Finding the biaxial strain in the (0001) plane that gives WS2 (P6_3/mmc) a chosen band gap

For WS2 (P6_3/mmc), the band gap should reach 1.114 eV, within 0.010 eV. The task is to find the biaxial strain in the (0001) plane at which this happens. Each run is a G0W0@PBE calculation in ABINIT 10.8.3. The crystal structures had been relaxed with PBE+D3(BJ) before these calculations. We were limited to runs at -1.5, 0, +1.5 and +3 %.

At 0 %, the first run gives 1.368 eV.
The first result is too high. It is not yet clear which way to go. To find out, a run at +1.5 % follows. It gives 1.339 eV.
The value moved toward the target, but it did not reach it. So I went further, to +3 %. The result is 1.115 eV.
This is within the tolerance. The search is complete.

The following table gives each run in the order of calculation.

```
strain (%)  band gap (eV)
0                   1.368
1.5                 1.339
3                   1.115
```